# Search for a target band gap among crystals of space group C2

Aim: find which of 12 crystals of space group C2 reaches a band gap of 0.7 eV, give or take 0.1 eV. Method PBE, program CP2K, one crystal at a time.

For each candidate the mean nearest-neighbour distance is already known from earlier calculations, as follows.

| candidate | mean nearest-neighbour distance (Å) |
|---|---|
| SiGeS2O2 | 1.841 |
| ZrHfTi2Si6Ge2 | 2.627 |
| Al3GaIn2Sb6 | 2.731 |
| BaTi2O5 | 1.966 |
| Ti2SiGe3 | 2.620 |
| Lu2Y2S5O | 2.482 |
| CdSi2SnO7 | 1.734 |
| Au2AsPO8 | 1.703 |
| LaScSi2O7 | 1.748 |
| Al2Cu2TeSe3 | 2.464 |
| SiSn2CO8 | 1.603 |
| Sn3TeSeS | 2.890 |

In earlier results for crystals of space group C2, mean nearest-neighbour distances and band gaps mostly move in opposite directions, a larger mean nearest-neighbour distance with a smaller band gap. That guides which candidate I try.

1. First candidate: SiGeS2O2. Its band gap comes out as 2.4 eV.
2. Above target, so I go to Al2Cu2TeSe3, with a larger mean nearest-neighbour distance of 2.464 Å, and get 0.7 eV.

This is the crystal I was looking for, and the search ends after two runs.